For WMoSe3S (Pmn2_1), the biaxial strain in the (010) plane is changed until the band gap comes to 0.780 eV, within 0.004 eV. Method: PBE+D3(BJ). Program: GPAW 26.7.0. Runs are available only at -1, -0.5, 0, +0.5 and +1 %.

Starting at 0 % gives 0.769 eV.

The result is too low. One point does not give a direction. So the next run is at -0.5 %, giving 0.780 eV.

This meets the target of 0.780 eV. No further runs.